Using GPAW 26.7.0 with SCAN, we searched for the biaxial strain in the (0001) plane that brought the band gap of ZrSnO4 (P-3m1) to 2.667 eV, within a tolerance of 0.030 eV. Prior to these calculations, the structures were relaxed with PBE+D3(BJ). Only the settings -1.5, -0.75, 0, +0.75 and +1.5 % were available for the calculations.

A first calculation was performed at -0.75 % and yielded 2.802 eV. With the value above the target and only one run available, the direction was unknown. A second run at +0.75 % gave 2.507 eV. Drawing a straight line through the last two points gave an estimate of about -0.06 %. The nearest available setting was 0 %, which gave 2.655 eV. This value fell within the tolerance, so the search was concluded after three runs.